This workflow looks for the pressure that brings the volume per atom of BiSeCl (Pnma) to 26.2 Å³, with a tolerance of 0.3 Å³. The calculations use PBE in the unnamed plane-wave code. No run can be made at settings other than 0, 1.5, 4.5 and 6 GPa.

The starting point is 0 GPa, and the result there is 34.8 Å³. Because pressure lowers the volume per atom, and the value so far is too high, the workflow moves to 4.5 GPa. This run gives 26.2 Å³. With this result inside the tolerance, the workflow stops, having used two runs in total.